**A crystal with a target minimum direct gap among sheets that contain tungsten**

Which of 15 sheets that contain tungsten has a minimum direct gap of 4.331 eV, within 0.060 eV? I worked through them one at a time with r2SCAN+D3(BJ) calculations in the unnamed code.

I collected the mean nearest-neighbour distance of the candidates from earlier calculations in this table:

| candidate | form | mean nearest-neighbour distance (Å) |
|---|---|---|
| WTeSe | 3 layers | 2.6002 |
| Cu2WS4 | single layer | 2.2527 |
| W2Mo3Se7S3 | 2 layers | 2.4658 |
| WMoSe2S2 | 5 layers | 2.4421 |
| WMoTe2S2 | single layer | 2.5068 |
| WMoTe4 | 3 layers | 2.7191 |
| WMoO4 | 5 layers | 2.0177 |
| WMoSe3S | 4 layers | 2.4665 |
| W2MoSeS5 | single layer | 2.4145 |
| Cu2WP2Cl2 | single layer | 2.2658 |
| WS2 | single layer | 2.4060 |
| HfW2O8 | 3 layers | 1.7899 |
| W2TeS3 | 2 layers | 2.4538 |
| WMo2S6 | 2 layers | 2.4003 |
| WSeS | single layer | 2.4434 |

In earlier results for sheets that contain tungsten, the ones with a larger mean nearest-neighbour distance mostly had a smaller minimum direct gap, which is what I used here.

First I calculated Cu2WS4 and got 2.139 eV.

That is too low. The next candidate has a smaller mean nearest-neighbour distance. It is HfW2O8, at 1.7899 Å, and it gives 4.318 eV.

So this crystal is the answer, after two runs.